Which of the 15 crystals of space group R-3m that contain silicon has a maximum zone-centre phonon frequency without LO shift of 353.64 cm⁻¹? A result within 20.00 cm⁻¹ is accepted, and the maximum zone-centre phonon frequency without LO shift is obtained for each candidate separately from PET-MAD-S 1.6 calculations in UPET 0.3.1. The table below lists the volume per atom of the candidates, taken from earlier calculations.

```
candidate  volume per atom (Å³)
TiVSi2                    15.22
TiTaSi2                   16.47
Nb4WSi5                   16.59
MgSiAs2                   18.82
Mo2SiC                    12.71
Mg4SiGe                   21.30
TaNbSi2                   16.73
SiGe3                     22.15
TaSiC2                     9.85
ZrMoSi2                   17.35
Ti5SiN8                   10.46
Zr3Si3N8                  11.06
TiNbSi2                   16.44
V2SiC                     11.37
Zr5SiN8                   12.69
```

For crystals of space group R-3m that contain silicon, earlier results indicate that the maximum zone-centre phonon frequency without LO shift is mostly lower where the volume per atom is larger. This trend is used in choosing the next candidate.

The search is begun with Zr5SiN8, for which 832.11 cm⁻¹ is obtained.

Since the result exceeds the target, the next candidate should have a larger volume per atom. Mg4SiGe is chosen (21.30 Å³), and 293.13 cm⁻¹ is obtained.

A value below the target calls for a crystal with a smaller volume per atom. The choice falls on MgSiAs2 (18.82 Å³), which yields 316.73 cm⁻¹.

From a linear estimate based on the last two results, the target should be met at a volume per atom near 14.94 Å³. The closest candidate left is TiVSi2, with 15.22 Å³, for which 423.96 cm⁻¹ is obtained.

A straight-line estimate gives a volume per atom of approximately 17.58 Å³ for the target. Of the candidates left, ZrMoSi2 lies nearest, at 17.35 Å³, and a value of 365.22 cm⁻¹ is found.

Since the target of 353.64 cm⁻¹ is met within the tolerance, this crystal is taken as the answer.